I am looking for a crystal among 10 crystals of space group C222 whose band gap is 3.603 eV, within 0.200 eV. Each candidate is calculated in turn with LDA in CP2K 2026.2. For all candidates the mean atomic mass is known in advance:

```
candidate  mean atomic mass (u)
Si2CO6                       18
Si2SnO6                      30
Y2Sc5GaN8                    37
GeC2O6                       21
TiGe2O6                      32
Y2Sc5InN8                    39
Al6AsP5                      33
SiSn                         73
ZrTi3Si8                     38
Al5InAs6                     58
```

Among crystals of space group C222, the mean atomic mass and the band gap have mostly moved in opposite directions in earlier results: where the mean atomic mass is higher, the band gap is usually smaller. The search uses this as a guide.

I start with SiSn, which gives 0.000 eV.

Too low, so I pick Al5InAs6, whose mean atomic mass is lower at 58 u. Its result is 1.486 eV.

A linear estimate from the last two results gives a mean atomic mass of about 37 u. The closest remaining candidate is Y2Sc5GaN8 (37 u). Its result is 0.166 eV.

Against the tendency, Y2Sc5GaN8 moved the value away from the target. Mean atomic mass is clearly not all that counts. I continue. Since the value is too low, a lower mean atomic mass is needed. Si2CO6 has 18 u and gives 7.381 eV.

The last two results, on a straight line, call for a mean atomic mass near 28 u. Si2SnO6 comes closest with 30 u and gives 3.611 eV.

That matches the target of 3.603 eV, and the search stops after five runs.